**Share of Ge replaced by Al required for a target lattice parameter c in Ge3Sn (P-4m2)**

Target: a lattice parameter c of 5.946 Å for Ge3Sn (P-4m2), within 0.002 Å. Parameter: share of Ge replaced by Al. Method: PET-MAD-S 1.6 in UPET 0.3.1. Runs are limited to 0, 4.17, 8.33 and 16.67 %.

Run 1 at 4.17 % gives 5.937 Å. The result falls short of the target. A second run at 8.33 %, needed to establish the direction, yields 5.930 Å.

Direction incorrect. The next run at 0 %, on the other side, gives 5.946 Å. The deviation from the target is within the tolerance, which ends the search.